The share of Si replaced by Ge at which Si (diamond) has the wanted Young's modulus

The question is which share of Si replaced by Ge gives Si (diamond) a Young's modulus of 121.14 GPa, to within 1.00 GPa. I answered it with WC calculations in SIESTA 5.4.2. Runs are only available at 0, 12.5, 50 and 75 %.

First run at 0 %, result 146.92 GPa. The value from the first run, at the edge of the available settings, is too high. That leaves one direction only, and 12.5 % gives 144.32 GPa. Not far enough yet. Going further, to 50 %, gives 140.13 GPa. Right direction, but not far enough, so next is 75 %: 120.88 GPa. Close enough to 121.14 GPa, so that ends the search after four runs. For exactly 121.14 GPa, interpolation gives about 74.7 %.